The target is a mean nearest-neighbour distance of 2.322 Å for Co3Cu5 (P-6m2), with a tolerance of 0.004 Å. The pressure is varied, and each setting is calculated with MEAM in LAMMPS 22 Jul 2025. Only the values 0, 4, 8 and 12 GPa can be sampled in the calculations.

The first run, at 4 GPa, gives 2.328 Å. The value so far is too high. We know that pressure usually brings the atoms closer together. The next run therefore used 12 GPa. It gave 2.294 Å. The runs at 4 GPa and 12 GPa lie on either side of the target. The next setting, 8 GPa, lies between them and gives 2.310 Å. The search stops here with no result within the tolerance. The neighbouring settings 4 GPa and 8 GPa bracket the target of 2.322 Å. The closer one is 4 GPa, at 2.328 Å. A linear estimate between them puts the target at about 5.3 GPa.